To find at which strain along [001] under uniaxial stress the static permittivity of ZrO2 (Pca2_1) comes to 30.0, within 0.1, we ran calculations with PBE in VASP. Calculations can be run only at the following settings: -1.6, -0.8, 0, +0.8 and +1.6 %.

We start at 0 %, which gives 28.7.

The value is too low, and a single run does not indicate the direction. A second run at −0.8 % therefore follows, and it gives 28.1.

Drawing a straight line through the last two results gives about +1.73 % for the target. The closest setting that can be run is +1.6 %. It gives 29.9.

With this result inside the tolerance, the search for 30.0 is complete after three runs.